### Searching crystals that contain germanium for a given minimum direct gap

Task: among 11 crystals that contain germanium, identify one whose minimum direct gap is 2.764 eV to within 0.100 eV. The minimum direct gap is obtained with PBE calculations in the unnamed plane-wave code, one crystal at a time. From earlier calculations, the volumes per atom of the candidates are as follows.

| candidate | volume per atom (Å³) |
|---|---|
| Si7Ge (Pmm2) | 20.8 |
| Ti3GeO8 (P2/m) | 10.4 |
| Zn2GeSnN4 (Pc) | 12.8 |
| HfTiGe2O8 (Cm) | 12.0 |
| GeO2 (P4_2/mnm) | 9.7 |
| Si2GeN4 (Cc) | 10.4 |
| Ge3N4 (P31c) | 12.8 |
| GeO2 (P4_12_12) | 15.8 |
| Sc2Ge2Te5 (Cm) | 29.5 |
| Hf3Ge3N8 (R3) | 13.7 |
| Sc2Ge3Te3Se3 (C2/m) | 26.2 |

Among crystals that contain germanium, a larger volume per atom has mostly gone with a smaller minimum direct gap in earlier results, and we use this to choose.

The first candidate is Si2GeN4. Its minimum direct gap comes out at 3.287 eV. Too high. We therefore take Hf3Ge3N8, whose volume per atom is larger (13.7 Å³), and obtain 1.262 eV. Linearly, the target corresponds to a volume per atom of about 11.3 Å³. Among the remaining crystals, HfTiGe2O8, with 12.0 Å³, is nearest. It gives 2.831 eV. That is close enough to the target, so this crystal is the answer.